To find the biaxial strain in the (100) plane that brings the band gap of B3P2N (Imm2) to 0.619 eV (within 0.008 eV), I ran a series of PBE calculations in ABINIT 10.8.3. The structures were relaxed beforehand with PBEsol, not with the method used for these values. I can only run the calculations at 0, +1, +2 and +3 %, so the answer has to come from one of those settings.

First I tried 0 %. That gives 0.667 eV.

With the first run placed at one end of the range of settings and its result too high, all remaining candidates lie on a single side. Among them, +1 % comes next, and it gives 0.636 eV.

Fitting a straight line to the last two points puts the target near +1.5 %, so I ran the closest available setting, +2 %, and got 0.598 eV.

The target of 0.619 eV lies between the results for +1 % and +2 %, which are neighbouring settings, but neither result is within the tolerance. The closer one is +1 %, with 0.636 eV. A straight line between the two results reaches the target at about +1.4 %.

I've put every run from above into the table below, in chronological order.

```
strain (%),band gap (eV)
0,0.667
1,0.636
2,0.598
```